The pressure at which Sr2ZrTiO6 (P4mm) reaches the wanted density

You wanted to know what pressure brings the density of Sr2ZrTiO6 (P4mm) to 5.42 g/cm³, give or take 0.01 g/cm³. I ran PBEsol calculations in GPAW to find out. We can run at 0, 2, 4 and 6 GPa, but not at anything in between or beyond those.

I started at 0 GPa, which gave 5.22 g/cm³. Because pressure raises the density, a value that is too low tells you which side of the range to search. I therefore went to 2 GPa and got 5.29 g/cm³. Drawing a straight line through the last two results gives about 5.7 GPa for the target. The closest setting I could use was 6 GPa, and there the result was 5.42 g/cm³. That falls within the tolerance, so no further runs were needed.